At which strain along [001] under uniaxial stress does the volume per atom of ZrSiO4 (I4_1/amd) reach 11.22 Å³, within 0.01 Å³? Calculations with PET-OMat-S in UPET 0.3.1 are used to answer this question. Within this study, a crystal can be computed at -0.75, 0, +0.75 and +1.5 % only.

Starting at 0 % gives a value of 11.20 Å³. It is well established that stretching a crystal usually gives it more volume. As the current result was too low, the setting +1.5 % was the sensible next choice, and it returned 11.25 Å³. A straight line through the previous two results meets the target at approximately +0.60 %. Running at the nearest available setting, +0.75 %, gives 11.22 Å³. The value is acceptably close to 11.22 Å³, and no further runs are required.

The following table summarises each of these runs in turn, from the first to the last.

| strain (%) | volume per atom (Å³) |
|---|---|
| 0 | 11.20 |
| 1.5 | 11.25 |
| 0.75 | 11.22 |